# The search for a specified band gap among crystals that contain nitrogen

The task is to find, among 13 crystals that contain nitrogen, a crystal whose band gap is 1.121 eV, with a tolerance of 0.200 eV. Each candidate is calculated in turn using HSEsol in VASP. The geometries were not relaxed with the method used here but beforehand with r2SCAN+rVV10.

The candidates, with their known mean atomic mass, are listed in the following table.

| candidate | structure | mean atomic mass (u) |
|---|---|---|
| B3AsN2 | P-6m2 | 22.6 |
| InB2N3 | Fmm2 | 29.7 |
| GaBN2 | Aem2 | 27.1 |
| PdH12N6O4 | C2/m | 11.6 |
| B3PN2 | P-6m2 | 15.2 |
| GaBN2 | P3m1 | 27.1 |
| AlBN2 | Aem2 | 16.5 |
| BN | P6_3/mmc | 12.4 |
| Al2B4Sb3N3 | Amm2 | 42.0 |
| B2AsN | P-6m2 | 27.6 |
| Al2B4As3N3 | Amm2 | 30.3 |
| B2SbN | P-6m2 | 39.3 |
| Al2B4P3N3 | Amm2 | 19.3 |

Earlier results for crystals that contain nitrogen show that those with a higher mean atomic mass mostly have a smaller band gap. This guides the choice of the next candidate.

1. The first candidate is BN, whose band gap comes out as 5.392 eV.
2. As the result lies above the target, the next choice is B2SbN, with a higher mean atomic mass of 39.3 u. It gives 0.000 eV.
3. Assuming a straight line through the last two results gives an estimated mean atomic mass of 33.7 u. Of the candidates still open, Al2B4As3N3, with 30.3 u, is closest. It gives 1.091 eV.

The result fits the target, so this is the crystal in question. In all, three runs were made.